Choosing the pressure that gives Ge5C7 (Cm) a target lattice parameter c

Let us find the pressure at which Ge5C7 (Cm) reaches a lattice parameter c of 7.765 Å, to within 0.008 Å. We try settings one at a time, calculating each with UPET at the PET-OMat-S level. Keep in mind that results can be obtained for 0, 2, 4 and 6 GPa only, so those are the settings we can check.

Our first try is at 0 GPa, and it comes out at 7.906 Å. With the result too high, we use a piece of physics: pressure usually shortens the lattice parameters. That puts the next setting at 2 GPa, and the calculation gives 7.832 Å. A linear estimate from the last two runs puts the target at roughly 3.8 GPa. The nearest setting we can use is 4 GPa, which gives 7.769 Å. That is close enough to the target of 7.765 Å, and we can stop.